Search over biaxial strain in the (001) plane for a wanted strain normal to the plane of Ti2SiGeN4O2 (P1)

The question addressed is which biaxial strain in the (001) plane gives Ti2SiGeN4O2 (P1) a strain normal to the plane of -0.92 % to within 0.09 %. The answer comes from a series of PBEsol calculations in GPAW. The available settings are -1, -0.5, +0.5 and +1 %, and runs at any other setting are not possible.

Starting at -0.5 %, the workflow obtains 0.47 %. It is known that a crystal that is stretched in a plane usually gets thinner across it. With the value so far too high, the workflow continues on the side this indicates and calculates +0.5 %, which yields -0.47 %. The linear estimate from the last two runs is about +0.98 %. Taking the nearest available setting, +1 %, the calculation gives -0.96 %. This meets the target within the allowed tolerance, and the search ends with three runs in total.

Taken together, the runs described in this section are summarised below in the order in which they were made.

| strain (%) | normal strain (%) |
|---|---|
| -0.5 | 0.47 |
| 0.5 | -0.47 |
| 1 | -0.96 |